## Screening crystals that contain zinc for a target formation energy

Which of 14 crystals that contain zinc has a formation energy of -0.8489 eV/atom, within 0.1000 eV/atom? The formation energy is calculated with SevenNet-0 in SevenNet, one candidate at a time. The mean atomic mass of each candidate, known beforehand, is listed below.

```
candidate       structure  mean atomic mass (u)
Ca3ZnCu2O6           P2/m                 34.06
MgZn2S3              Pmm2                 41.87
Zn6Te3SeS2           P31m                 76.51
ZnCd6Hg3Te8Se2         C2                126.02
MgZnCd2Se4            R3m                 78.80
MgZnF4           I4_1/amd                 27.61
ZnIn6SiN8            P3m1                 55.90
MgZnGeSnO6             R3                 37.70
Zn4AlInO7        P6_3/mmc                 39.64
Ba3Mg2ZnB3O9F3         R3                 36.16
MgZn2SeS2            P3m1                 49.69
Zn5PbS6              P3m1                 60.54
MnZnAl9Mo           P-6m2                 38.26
ZnSO4               F-43m                 26.91
```

Earlier results for crystals that contain zinc show that those with a higher mean atomic mass mostly have a higher formation energy. This guides the choice of candidates. The calculation for MgZnF4, the first candidate, yields -2.7524 eV/atom. Since that is too low, MgZnCd2Se4, with a higher mean atomic mass of 78.80 u, is next. Result: -0.7954 eV/atom. It meets the target -0.8489 eV/atom, and the search ends with this crystal.